**Search for the share of Se replaced by S that sets the static permittivity of VCu3Se4 (P-43m)**

We determine, with PBEsol calculations in VASP 6.6.1, the share of Se replaced by S that brings the static permittivity of VCu3Se4 (P-43m) to 7.8 within 0.1. The available settings are limited to 0, 25, 50, 75 and 100 %.

A first calculation at 0 % gives 9.2. The value from the first run, at the end of the range, is too high. The search therefore continues on the one remaining side with 50 %, which yields 8.6.

The change was in the right direction, though too small, so 75 % is tried next, with 8.2. From a linear estimate through the last two points, the target lies at about 100 %. The run at the nearest available setting, 100 %, gives 7.8. The result lies within the tolerance, so the search stops here.